## Screening crystals of two elements by their transverse speed of sound

Which of 9 crystals of two elements has a transverse speed of sound of 2.16 km/s, within 0.06 km/s? To find out, the transverse speed of sound is calculated for one candidate at a time with PET-OMAD-S in UPET 0.3.1.

From earlier calculations, we know the mean nearest-neighbour distance of each candidate. The values are collected in the table below.

```json
[
  {"candidate": "Ag2Mo3", "structure": "C2/m", "mean nearest-neighbour distance (Å)": 2.6043},
  {"candidate": "AlAs", "structure": "zinc blende", "mean nearest-neighbour distance (Å)": 2.4593},
  {"candidate": "RhIr", "structure": "P4/mmm", "mean nearest-neighbour distance (Å)": 2.6890},
  {"candidate": "AlN", "structure": "wurtzite", "mean nearest-neighbour distance (Å)": 1.8918},
  {"candidate": "ScTe", "structure": "NiAs type", "mean nearest-neighbour distance (Å)": 2.9077},
  {"candidate": "AlRu", "structure": "NiAs type", "mean nearest-neighbour distance (Å)": 2.5566},
  {"candidate": "CoGe", "structure": "P2_13", "mean nearest-neighbour distance (Å)": 2.3585},
  {"candidate": "GeSn", "structure": "P3m1", "mean nearest-neighbour distance (Å)": 2.6240},
  {"candidate": "RbBi2", "structure": "cubic Laves", "mean nearest-neighbour distance (Å)": 3.5578}
]
```

Earlier results for crystals of two elements show that those with a larger mean nearest-neighbour distance mostly have a lower transverse speed of sound. This trend guides the choice of which candidate to try next.

For the first candidate, CoGe, the transverse speed of sound is found to be 3.00 km/s.

Because the last value is too high, the next candidate should have a larger mean nearest-neighbour distance. GeSn, at 2.6240 Å, is chosen and yields 2.03 km/s.

From the last two points, a straight line reaches the target at a mean nearest-neighbour distance of about 2.5884 Å. We therefore calculate Ag2Mo3, whose mean nearest-neighbour distance of 2.6043 Å is closest, and obtain 2.15 km/s.

This crystal is therefore the one the search was looking for.